# Matching a target longitudinal speed of sound among crystals of space group Cm that contain phosphorus

The target was a longitudinal speed of sound of 5.130 km/s, within 0.060 km/s, among 15 crystals of space group Cm that contain phosphorus. Each candidate was calculated separately with GFN1-xTB in tblite 0.8.0. The mean atomic mass was already known for every candidate, as listed below.

\begin{tabular}{lr}
\hline
candidate & mean atomic mass (u) \\
\hline
Al7Ga2As6P3 & 48.4 \\
B8P3N5 & 15.6 \\
AlGaIn2AsP3 & 61.8 \\
Al2AsP & 40.0 \\
AlGa3In2AsP5 & 58.0 \\
Ga5SbAs3P & 72.6 \\
Ga3SbAs2P2 & 67.8 \\
Ga6SbAsP4 & 61.6 \\
AlGa2In2AsP4 & 59.5 \\
Ga4InAs2P3 & 63.6 \\
Al2In3AsP4 & 59.7 \\
Al5GaAs5P & 50.9 \\
AlGa3In2P6 & 54.3 \\
Ga4SbAsP2 & 67.2 \\
Al3Ga5As4P4 & 53.3 \\
\hline
\end{tabular}

Since earlier results for crystals of space group Cm that contain phosphorus had mostly paired a higher mean atomic mass with a lower longitudinal speed of sound, this relation was used to pick the next candidate. The first candidate was Ga6SbAsP4, with a longitudinal speed of sound of 5.032 km/s. The value lay below the target. Al2In3AsP4, with a lower mean atomic mass of 59.7 u, was calculated next and gave 4.982 km/s. Against the rule of thumb, the result for Al2In3AsP4 lay further from the target than before. The mean atomic mass thus did not account for everything, and the search proceeded. Since the value was below the target, the search moved to a lower mean atomic mass with AlGa3In2AsP5, at 58.0 u, which gave 5.258 km/s. This was too high, so a crystal with a higher mean atomic mass came next: AlGa2In2AsP4, with 59.5 u. It gave 5.144 km/s. The result matched the target of 5.130 km/s within the tolerance, so this crystal was the one sought.